Searching crystals that contain lithium for a target maximum zone-centre phonon frequency without LO shift

This entry identifies which of 12 crystals that contain lithium has a maximum zone-centre phonon frequency without LO shift of 316.75 cm⁻¹, within 20.00 cm⁻¹. It calculates the maximum zone-centre phonon frequency without LO shift for one candidate at a time with PBE in GPAW.

Earlier calculations provide the mean nearest-neighbour distance of every candidate. The table shows these values.

| candidate | structure | mean nearest-neighbour distance (Å) |
|---|---|---|
| Li2HCl | P4/mbm | 2.20 |
| LiCdPd2 | Heusler | 2.74 |
| Li3Hg | Fm-3m | 2.84 |
| Li4SeS | R-3m | 2.51 |
| LiBTe2 | R3m | 2.34 |
| LiFeN | P6_3mc | 1.95 |
| LiMgSn | P6_3/mmc | 2.95 |
| LiMg2Pt | Heusler | 2.79 |
| NaLiS2 | P6_3/mmc | 2.45 |
| Li2La | P6/mmm | 3.14 |
| Li3Mg | Fm-3m | 2.98 |
| Li2AlPd | F-43m | 2.65 |

For crystals that contain lithium, earlier results link a larger mean nearest-neighbour distance to a lower maximum zone-centre phonon frequency without LO shift in most cases. The choice of the next candidate follows this trend. The first candidate is LiMg2Pt. Its maximum zone-centre phonon frequency without LO shift is 357.15 cm⁻¹. That is too high, so the next candidate has a larger mean nearest-neighbour distance: Li3Hg, with a mean nearest-neighbour distance of 2.84 Å. It gives 345.30 cm⁻¹. The value is too high, so Li3Mg, with a larger mean nearest-neighbour distance of 2.98 Å, comes next and gives 330.03 cm⁻¹. The search ends here, after three runs, with this crystal as the answer.